Strain along [111] under uniaxial stress and the volume per atom of Tb3Al (Cu3Au type)

Calculations with SevenNet-0 in SevenNet 0.13.0 are used to determine the strain along [111] under uniaxial stress at which Tb3Al (Cu3Au type) has a volume per atom of 27.20 Å³, within 0.01 Å³. Because the runs were restricted to -2, -1, 0, +1 and +2 %, intermediate settings are not considered here.

A first calculation is made at -2 % and gives 27.09 Å³.

As the result is too low and stretching a crystal usually gives it more volume, the search moves to 0 %. That run gives 27.20 Å³.

This lies within the tolerance, and the search ends.